**Locating a crystal with a chosen longitudinal speed of sound among crystals that contain antimony**

Which of 11 crystals that contain antimony has a longitudinal speed of sound of 3.756 km/s, within 0.050 km/s? We answer this by calculating one candidate at a time with PET-OMAD-S in UPET.

The following table gives, for each candidate, the mean nearest-neighbour distance as found in earlier calculations.

| candidate | structure | mean nearest-neighbour distance (Å) |
|---|---|---|
| GaInSb2 | P-4m2 | 2.705 |
| Ga3SbAs2 | P3m1 | 2.481 |
| Ga4SbAsP2 | Pm | 2.408 |
| IrSbS | P2_13 | 2.459 |
| La2SbAs | P4/mmm | 3.157 |
| Ga2SbP | P3m1 | 2.433 |
| Mg6Sb3As | Cm | 2.780 |
| ZrHfRu2Sb2 | R3m | 2.701 |
| Ga3SbAsP | Cm | 2.422 |
| Al2In4SbAs5 | Cm | 2.535 |
| Ga3BiSbP | P3m1 | 2.519 |

Previous results for crystals that contain antimony suggest a rule we can use here: a larger mean nearest-neighbour distance mostly comes with a lower longitudinal speed of sound. We pick candidates accordingly.

We begin with Mg6Sb3As. Result: 4.058 km/s. We are above the target and go to a larger mean nearest-neighbour distance: the calculation for La2SbAs, with a mean nearest-neighbour distance of 3.157 Å, yields 3.711 km/s. Hence this crystal is the one we set out to find, and the search ends.